The question: which of 11 crystals of three elements has an elastic constant C12 of 188.16 GPa, within 5.00 GPa? The elastic constant C12 is calculated with MACE-MPA-0 in MACE, for one candidate at a time. The table shows the volume per atom for every candidate, taken from earlier calculations.

| candidate | structure | volume per atom (Å³) |
|---|---|---|
| VCoCu | I4mm | 11.99 |
| MgCu3O4 | P-43m | 11.89 |
| MgSnP | P4/nmm | 22.85 |
| HfTi3N4 | Pm-3m | 10.20 |
| ScTiO3 | R-3c | 10.95 |
| Be4GaRe | F-43m | 9.75 |
| AlGaSe3 | R32 | 21.55 |
| Cd4As2Se | P-6m2 | 31.08 |
| CoNi2Ru | R3m | 11.88 |
| CoCu9Pt2 | P4/mmm | 12.60 |
| TaAlCo2 | P4/mmm | 12.99 |

Earlier work on crystals of three elements helps here. In those crystals, the elastic constant C12 mostly falls as the volume per atom rises. So we pick candidates accordingly. Our first choice is CoCu9Pt2. The calculation gives 130.40 GPa. This is below the target. Next comes HfTi3N4, whose volume per atom is smaller: 10.20 Å³. It gives 124.12 GPa. The result for HfTi3N4 moved away from the target, against the rule of thumb. So the volume per atom is not all that counts. We carry on. A smaller volume per atom should bring the value up. So we try Be4GaRe, at 9.75 Å³. The result is 183.42 GPa. So this crystal is the one sought. We stop here.